The biaxial strain in the (001) plane at which the density of TiCr2Ge6 (C222) reaches 7.8 g/cm³, within 0.1 g/cm³, is determined from PET-OMat-S calculations performed with UPET. Calculations were restricted to -4.5, -3, -1.5 and 0 %.

The search is started at 0 %, where 7.3 g/cm³ is obtained. Because stretching a crystal usually lowers its density and the current value was too low, -3 % was chosen for the next run, giving 7.6 g/cm³. A linear estimate from the last two runs places the target near -5.0 %, so the closest available setting, -4.5 %, is used next and yields 7.8 g/cm³. With 7.8 g/cm³ at -4.5 %, the target is reached. In total, three runs were required.